Our question: among 12 crystals that contain lead, which one has a density of states near the Fermi level of 1.19 states/eV per atom, to within 0.04 states/eV per atom? Each candidate is calculated separately with optB88-vdW in VASP 6.6.1.

From earlier calculations, we already know the mean nearest-neighbour distance of each candidate. They are listed here.

```
candidate  structure  mean nearest-neighbour distance (Å)
PbC5            P3m1                                1.699
GePb4C3         P3m1                                2.402
GePb4C          P3m1                                2.652
Ti3Pb       P6_3/mmc                                2.895
Be2PbP2        P-3m1                                2.386
GaCu6Pb         Pmm2                                2.573
Rh3Pb2S2        R-3m                                2.495
Pb2NCl          R-3m                                2.734
FePb           P2_13                                2.764
Co3Pb2S2        R-3m                                2.345
NiCu2Pb      Heusler                                2.700
CdPbH4        P4/mmm                                2.278
```

Earlier results tell us something helpful about crystals that contain lead: those with a larger mean nearest-neighbour distance mostly have a higher density of states near the Fermi level. We let this guide the search. First up is NiCu2Pb, for which we obtain 0.47 states/eV per atom. Too low. The next candidate should have a larger mean nearest-neighbour distance, so we take Ti3Pb, at 2.895 Å, and get 1.20 states/eV per atom. This is within the tolerance of the target, so this crystal is the one we were looking for.